Which of 15 crystals of three elements has a maximum zone-centre phonon frequency without LO shift of 343.86 cm⁻¹, within 20.00 cm⁻¹? We compute the maximum zone-centre phonon frequency without LO shift one candidate at a time with PET-OMat-S in UPET.

Each candidate with its known mean atomic mass:

```
candidate             mean atomic mass (u)
MgAlMo4 (C2/m)                       72.51
YTi2N (P6_3/mmc)                     49.66
Si7Ge2C (R3m)                        35.39
YPtSn (half-Heusler)                134.23
GdGa2Ni (Cmmm)                       88.85
Cd2SbCl (P3m1)                       95.51
Zr3Ta3Sb2 (Pmm2)                    132.51
Si9Ge3N16 (P1)                       24.81
MgHgSe2 (R3m)                        95.71
LuSc2N3 (P-3m1)                      51.15
FePd6Sb (P4/mmm)                    102.02
Ge3SeS2 (Immm)                       60.16
LuInCo2 (Pmma)                      101.91
Ta4FeS8 (F-43m)                      79.70
KMgBi (P4/nmm)                       90.79
```

Earlier results show that, for crystals of three elements, the maximum zone-centre phonon frequency without LO shift is mostly lower when the mean atomic mass is higher. This guides which candidate comes next.

For Cd2SbCl, the first candidate, the result is 166.20 cm⁻¹.

Too low. Next is MgAlMo4, with the lower mean atomic mass of 72.51 u, giving 340.51 cm⁻¹.

This lies close enough to the target of 343.86 cm⁻¹, which makes this crystal the answer.